The search concerns 13 crystals that contain molybdenum. The aim is to find one with a density of 9.8 g/cm³ ± 0.4 g/cm³, calculating the candidates one at a time with TPSS in VASP 6.6.1.

Known values of mean atomic mass for the candidates are listed below.

```
candidate	structure	mean atomic mass (u)
ZrMoN2	P-3m1	53.80
W5Mo3N8	C2/m	82.44
WMo2Si6	C222	60.47
WMoN2	P-3m1	76.95
HfMoN2F2	P-4m2	56.74
HfMoN	P3m1	96.15
Al5Mo	P6_322	38.48
ZrHfMo2N4	P4/mmm	64.71
TiIrWMo	F-43m	129.97
Al3Mo2	Fmmm	54.57
TaW2Mo3	P4/mmm	139.41
Ti2TaMo3	P4/mmm	94.09
CaMoO4	I4_1/amd	33.34
```

Previous results for crystals that contain molybdenum relate the two properties. Those with a higher mean atomic mass mostly have a higher density, and this directs the choice.

For the first candidate, WMoN2, the calculated density is 12.6 g/cm³.

A value above the target calls for a lower mean atomic mass. The choice is ZrMoN2, whose mean atomic mass is 53.80 u, and its result is 8.0 g/cm³.

A linear estimate places the target at a mean atomic mass of about 62.86 u. Among those not yet calculated, ZrHfMo2N4 comes closest with 64.71 u. It yields 9.7 g/cm³.

This is the crystal sought. The search ends after three runs.